Which of 11 crystals of space group R3m that contain nitrogen reaches a longitudinal speed of sound of 9.2 km/s, within 0.1 km/s? Candidates are calculated one after another with PET-OMat-S in UPET.

Mean atomic mass is already known for each candidate:

| candidate | mean atomic mass (u) |
|---|---|
| HfVN2 | 64 |
| Hf2TaNbC2N2 | 85 |
| AlIn4P2N3 | 59 |
| HfVCN | 64 |
| YSc2Ga2N5 | 39 |
| Sc4AlIn2N7 | 38 |
| ZrHf4CN4 | 87 |
| B2PN | 17 |
| YSc2In2N5 | 48 |
| Al5Ga2N7 | 27 |
| YSc2Al2N5 | 30 |

In earlier results for crystals of space group R3m that contain nitrogen, the mean atomic mass and the longitudinal speed of sound mostly move in opposite directions. A candidate with a higher mean atomic mass is therefore expected to have a lower longitudinal speed of sound.

The first candidate is YSc2Al2N5, with a longitudinal speed of sound of 8.8 km/s.

The result is below target. Next is Al5Ga2N7, with a lower mean atomic mass of 27 u, giving 9.2 km/s.

That meets the target within the tolerance. This crystal is the one sought, and the search ends here.